Which strain along [110] under uniaxial stress gives CsCdF3 (cubic perovskite) the uniaxial stress we want?

Using PBE in Quantum ESPRESSO, we search for the strain along [110] under uniaxial stress at which the uniaxial stress of CsCdF3 (cubic perovskite) equals 0.57 GPa within 0.10 GPa. In this exercise, calculations are limited to -2, -1, +1 and +2 %.

At -2 %, the first calculation gives -1.22 GPa. The current value is too low. We know that more stretching needs more tensile stress. That points to -1 % as the next setting, and it gives -0.60 GPa. Fitting a straight line through the last two runs gives about +0.9 % for the target. The next run is therefore at +1 %, the nearest available setting, and gives 0.59 GPa. This is within the tolerance, so the search ends here.